Which share of In replaced by Ti gives In2O3 (R-3c) a formation energy of -1.86 eV/atom, within 0.07 eV/atom? Calculations with PBE in CP2K 2026.2 settle this. Only 0, 25, 50 and 100 % are available as settings for the runs.

We start at 50 % and get -2.13 eV/atom. The result falls short, and a single run does not tell us which way to move. A run at 100 % gives -2.90 eV/atom.

A straight line through the last two points meets the target at roughly 32 %. At 25 %, the nearest setting, we get -1.82 eV/atom. That is close enough to the target of -1.86 eV/atom, and the search ends.